**Screening films with (010) faces for a target minimum direct gap**

For 14 films with (010) faces, the minimum direct gap is computed candidate by candidate with r2SCAN in the unnamed plane-wave code until one reaches 1.472 eV within 0.100 eV. The mean nearest-neighbour distance of the candidates, known from previous calculations, is listed below.

```
candidate           crystal structure                    film  mean nearest-neighbour distance (Å)
NbGaO4(010)                      P2/c                  16.7 Å                               1.8962
Sc4AlN5(010)                     Immm                   6.6 Å                               2.1547
ScTaO4(010)                      P2/c                   5.7 Å                               1.9132
GeSnSb2Te5(010)                    Cm                  12.4 Å                               2.8080
Sn2Te5(010)                      C2/m                  10.7 Å                               2.8599
TaAlO4(010)                      Pbcn                  16.9 Å                               1.8506
Al2GaAsP2(010)                   Imm2                   9.8 Å                               2.3607
In3BiS6(010)                   P2_1/m                   5.8 Å                               2.4478
TlAgSe(010)                      Pnma                   9.2 Å                               2.7525
LaSbO4(010)                      Pbcn                  12.9 Å                               2.0269
Al4GaAs5(010)                      Cm                   4.0 Å                               2.3838
LaTaO4(010)                      C2/c                  17.1 Å                               1.9645
CdSiN2(010)                    Pna2_1                  13.3 Å                               1.8446
Ga10Hg5Te4Se6(010)                  –  9 Å, Te at the surface                               2.6112
```

Previous results for films with (010) faces establish a tendency for the minimum direct gap to be smaller where the mean nearest-neighbour distance is larger. The search makes use of this. Initial candidate: LaSbO4(010), with 3.471 eV. This is above the target, so the next candidate has a larger mean nearest-neighbour distance: In3BiS6(010), with a mean nearest-neighbour distance of 2.4478 Å. It gives 0.963 eV. Linear estimate: mean nearest-neighbour distance of about 2.3624 Å. Among the remaining candidates, Al2GaAsP2(010) (2.3607 Å) is nearest and yields 1.495 eV. The crystal therefore matches the target of 1.472 eV within tolerance, after three runs.